# Screening sheets that contain titanium for a target effective hole mass

Sought here is a crystal among 8 sheets that contain titanium with an effective hole mass of 1.2 mₑ, within 0.1 mₑ. Values come from PBEsol in the unnamed code, one candidate at a time. Known values of the band gap, from earlier calculations, for each candidate:

| candidate | band gap (eV) |
|---|---|
| PbTiO3 | 2.866 |
| ZrHf2TiS8 | 0.580 |
| ZrTiS6 | 0.539 |
| HfTiS4 | 0.305 |
| Hf2TiSnS8 | 0.484 |
| TiGeO3 | 1.779 |
| MgTiO3 | 3.541 |
| ZrTiSnS6 | 0.729 |

The choice is guided by earlier results for sheets that contain titanium: where the band gap is larger, the effective hole mass is mostly larger too.

The first candidate is ZrTiS6, and its effective hole mass comes out as 0.4 mₑ. Below target, so the search moves to a larger band gap: TiGeO3 at 1.779 eV gives 1.2 mₑ. With a result matching 1.2 mₑ, this crystal is the one looked for. It took two runs.